Here I looked for the pressure that gives TaNbS5 (Imma) a density of 4.270 g/cm³, allowing a deviation of 0.005 g/cm³. All runs used PBE in CP2K. One thing to be aware of is that the setting cannot be varied freely. Runs are possible at 0, 0.5, 1, 1.5 and 2 GPa and at no other values.

At 0 GPa, the starting point, the result is 4.163 g/cm³. The current result is too low, and pressure raises the density. Putting those two together, the next setting to try was 1 GPa. It gave 4.218 g/cm³. If the value changed linearly, the target would be reached near 1.95 GPa. So the next run is at 2 GPa, the nearest setting available, giving 4.271 g/cm³. This one is on target. With 2 GPa, the value comes out at 4.271 g/cm³, after three runs in total.